# Maximum zone-centre phonon frequency without LO shift across crystals that contain cadmium: a search for a target value

The target is a maximum zone-centre phonon frequency without LO shift of 165.36 cm⁻¹, with a tolerance of 20.00 cm⁻¹. We compute candidates from 11 crystals that contain cadmium one after the other, using PET-MAD-S 1.6 in UPET. For each candidate we already know the mean atomic mass, given below:

\begin{tabular}{lrr}
\hline
candidate & structure & mean atomic mass (u) \\
\hline
Zn3Cd4Te6Se & Cm & 106.5 \\
CdPbTeS & P3m1 & 119.8 \\
CdHg4Te3Se2 & C2/m & 145.6 \\
Cd3Br4F2 & I4/mmm & 77.2 \\
Cd2SeS & P6\_3mc & 84.0 \\
GaCd2CuS4 & I-42m & 60.8 \\
ZnCdSi & P-6m2 & 68.6 \\
CdGeCS & Pmm2 & 57.3 \\
Ca4Li2ZnCd & R-3m & 44.0 \\
Zn3Cd4Te6Se & R3m & 106.5 \\
Cd2Sb2O7 & C2/m & 52.8 \\
\hline
\end{tabular}

Among crystals that contain cadmium, a higher mean atomic mass has mostly gone together with a lower maximum zone-centre phonon frequency without LO shift in earlier results, and the search makes use of this.

Candidate one is CdGeCS, which yields 709.45 cm⁻¹.

This is too high, so we take a crystal with a higher mean atomic mass next: CdHg4Te3Se2, whose mean atomic mass is 145.6 u. It gives 130.66 cm⁻¹.

This is too low, so we take a crystal with a lower mean atomic mass next: CdPbTeS, whose mean atomic mass is 119.8 u. It gives 234.07 cm⁻¹.

We end the search after three runs with no crystal found. Applied to the values obtained, the rule that guides the search requires a mean atomic mass between 119.8 u and 145.6 u. All untried candidates lie outside this window. The closest value is CdHg4Te3Se2's, 130.66 cm⁻¹.